## Determination of the share of La replaced by Ce that gave LaIr3 (R-3m) the wanted lattice parameter a

At which share of La replaced by Ce does the lattice parameter a of LaIr3 (R-3m) come to 5.2606 Å, within 0.0040 Å? LDA calculations in VASP were used to find out. Runs were restricted to 0, 33.3, 66.7 and 100 %.

The starting point was 100 %. The result was 5.2441 Å.

The initial setting was at one end of the range, and the result was too low. All remaining candidates lay on one side of it. The next run used 33.3 % and gave 5.2976 Å.

A straight line through the last two runs reached the target at about 79 %. The nearest available setting was 66.7 %, which gave 5.2623 Å.

That value lay within the tolerance, and the search was closed.

A complete log of the runs, in order of execution, follows.

| share replaced (%) | a (Å) |
|---|---|
| 100 | 5.2441 |
| 33.3 | 5.2976 |
| 66.7 | 5.2623 |